Question: for which share of O replaced by S is the mean nearest-neighbour distance of LiO (P6_3/mmc) equal to 2.18 Å, within 0.03 Å? I settle it with calculations at the PBEsol level in VASP. Runs are only possible at 0, 25, 50, 75 and 100 %.

At 100 % I obtain 2.36 Å. Starting from the extreme setting gave a value that is too high, so I move inward to 50 %. The result is 2.02 Å. From the last two points, a straight line gives roughly 74 %. The closest setting I can use is 75 %, and it gives 2.19 Å. This is within the tolerance, so the search ends here after three runs.